## Looking through crystals of space group P4mm that contain arsenic for a crystal of the right volume per atom

Out of 13 crystals of space group P4mm that contain arsenic, which one has a volume per atom of 18.59 Å³, to within 0.60 Å³? I calculated the candidates one by one with PBE in VASP.

Each candidate's mean atomic mass is known beforehand and shown below.

| candidate | mean atomic mass (u) |
|---|---|
| B3As2 | 36.5 |
| InSb2As3 | 97.2 |
| PrAu2As3 | 126.6 |
| Al2As | 43.0 |
| Al3BAs2 | 40.3 |
| Sn4AsSe | 104.8 |
| K3OsAs | 76.5 |
| AsTe2 | 110.0 |
| Al2As5 | 61.2 |
| GaB2As3 | 52.7 |
| GaAs3 | 73.6 |
| CaDyAs3 | 85.5 |
| Al2BAs2 | 42.9 |

Among crystals of space group P4mm that contain arsenic, the earlier results show a trend: a higher mean atomic mass mostly comes with a larger volume per atom. This tells us where to look.

For the first calculation I took CaDyAs3. The result is 32.19 Å³.

This is too high. Going to a lower mean atomic mass leads to Al2As, at 43.0 u, which gives 19.84 Å³.

A linear estimate based on the last two results points to a mean atomic mass of around 38.7 u. I took Al3BAs2, whose mean atomic mass of 40.3 u is closest, and got 18.78 Å³.

So this is the one, and the search ends after three runs.